We have 12 crystals that contain vanadium and want the one whose elastic constant C11 is 236 GPa, give or take 10 GPa. Each candidate is calculated separately with PET-OMAD-S in UPET. For each candidate, the formation energy is known from earlier work. The table lists them.

```
candidate	formation energy (eV/atom)
Ta3VC2N2 (P3m1)	-0.818
V3Cu (Cu3Au type)	0.114
ZrV2N3 (I4/mmm)	-1.354
VSi2 (I4/mmm)	-0.537
V2Al (I4/mmm)	-0.145
TiTaVC3 (I4mm)	-0.725
Ta3VMoC5 (R3m)	-0.485
VMoN2 (R-3m)	-0.725
TiV4Mo (F-43m)	-0.007
VMo4Si10 (I4/mmm)	-0.590
VPt (P4/mmm)	-0.584
HfVN2 (P-6m2)	-1.487
```

What helps in picking candidates is that, for crystals that contain vanadium, earlier results mostly pair a higher formation energy with a lower elastic constant C11.

The first candidate is VSi2, and its elastic constant C11 comes out at 255 GPa.

That is too high, so the next candidate should have a higher formation energy: Ta3VMoC5, with −0.485 eV/atom. It gives 509 GPa.

That goes against the rule of thumb: Ta3VMoC5 is further from the target, so the formation energy alone doesn't decide it. To bring the value down, the next candidate needs a higher formation energy. That is V3Cu, with 0.114 eV/atom, which gives 184 GPa.

A linear estimate from the last two results suggests a formation energy of about 0.018 eV/atom. Among those left, TiV4Mo is closest with −0.007 eV/atom. Its result is 240 GPa.

So this crystal is the one, found after four runs.